The task is to find, among 13 crystals that contain selenium, one whose formation energy is −1.3062 eV/atom to within 0.0500 eV/atom. Each candidate is calculated in turn with LDA in GPAW.

For each candidate, the mean atomic mass is known in advance. It is listed here.

\begin{tabular}{lrr}
\hline
candidate & structure & mean atomic mass (u) \\
\hline
Zn2CdSe3 & P3m1 & 80.0 \\
WSeS & R3m & 98.3 \\
HfSeS & P3m1 & 96.5 \\
Mg2Zn2SeS3 & P3m1 & 44.3 \\
Hg2SeS & P3m1 & 128.1 \\
ReSeS & P-3m1 & 99.1 \\
AgSe & rock salt & 93.4 \\
ZnHgSe2 & P-4m2 & 106.0 \\
WSeO6 & P6/mmm & 44.9 \\
Cd2Hg2Te2SeS & Pmm2 & 124.0 \\
Ca2Zn2SeS3 & P3m1 & 48.3 \\
Pb4Te2SeS & C2/m & 149.4 \\
WMoSe2S2 & P3m1 & 83.6 \\
\hline
\end{tabular}

We can be guided by a trend seen before in crystals that contain selenium: those with a higher mean atomic mass mostly have a higher formation energy.

We start with WSeO6. The calculation gives −1.4062 eV/atom.

This is too low, so we turn to a crystal with a higher mean atomic mass: Ca2Zn2SeS3, with 48.3 u. It gives −1.2925 eV/atom.

This crystal meets the requirement, and we stop here after two runs.